Which of the 11 crystals of three elements has a longitudinal speed of sound of 5.9 km/s, within 0.2 km/s, is found by calculating candidates in turn with MACE-MPA-0 in MACE.

The table below gives the known mean atomic mass of each candidate.

```
candidate  structure  mean atomic mass (u)
Mg2Cu3O5         R3m                  31.9
ZrSnH4          R-3m                  35.7
ZrPdSi         P-62m                  75.2
MgSiN2           R3m                  20.1
HfTiC2        P4/nmm                  62.6
Zn2CuO3       P6_3mc                  40.4
Pb5Se4S       I4/mmm                 138.4
B5P4N            R3m                  19.2
TiOsAs          P31m                 104.3
CoNiSn2        P-3m1                  88.8
Ni6BAs2        P-62m                  57.0
```

For crystals of three elements, earlier results indicate that the longitudinal speed of sound is mostly lower where the mean atomic mass is higher. The choice of candidates follows this trend. The search begins with Ni6BAs2, which gives 5.5 km/s. The last result is too low, so the next candidate has a lower mean atomic mass: Zn2CuO3, with 40.4 u. It gives 5.5 km/s. Too low, so a lower mean atomic mass is chosen: Mg2Cu3O5, at 31.9 u. Result: 5.8 km/s. This is the crystal that was looked for. The search took three runs.